At which strain along [1-100] under uniaxial stress does the volume per atom of Pd4SnTe5Se5 (P3m1) reach 23.199 Å³, within 0.005 Å³? Calculations with rev-vdW-DF2 in Quantum ESPRESSO answer this. The choice of setting is limited to -2.25, -1.5, -0.75 and 0 %.

At -0.75 %, the first run gives 23.267 Å³.
The current value is too high. Physics tells us that stretching a crystal usually gives it more volume. This points to -2.25 %, which gives 23.201 Å³.
This meets the target 23.199 Å³. No further runs are needed.